### Selection from crystals that contain tellurium by formation energy

Among 14 crystals that contain tellurium, one with a formation energy of -0.252 eV/atom, within 0.050 eV/atom, was to be found. Candidates were calculated one at a time with PBE in ABINIT. The following table lists the mean atomic mass of each candidate, as already known:

\begin{tabular}{lrr}
\hline
candidate & structure & mean atomic mass (u) \\
\hline
Li6TeO6 & R-3 & 20 \\
Ti4TeSe3 & P-6m2 & 69 \\
MgZnTe2 & P-4m2 & 86 \\
AgTe & NiAs type & 118 \\
Zn5TeS4 & I-4m2 & 58 \\
HfTeH2O6 & R-3 & 40 \\
GeSb2Te2Se2 & I-4m2 & 104 \\
Zn4BeTe5 & I-4m2 & 91 \\
Pb5Te3SeS & I4mm & 153 \\
AgInTe2 & I-42d & 119 \\
Zn2CdTeS2 & P3m1 & 72 \\
Sc3CuTe2S3 & P-62m & 61 \\
MgZn2TeS2 & P3m1 & 58 \\
Hg4TeSe2S & P3m1 & 140 \\
\hline
\end{tabular}

In the search, use was made of earlier results for crystals that contain tellurium, which show that a higher formation energy is mostly found together with a higher mean atomic mass.

A value of -1.396 eV/atom was obtained for HfTeH2O6, the first candidate. Too low, so the search moved to a higher mean atomic mass, choosing AgInTe2 at 119 u. It gave -0.286 eV/atom. This agrees with the target of -0.252 eV/atom within the tolerance, and the search was concluded with this crystal. In total, two runs were made.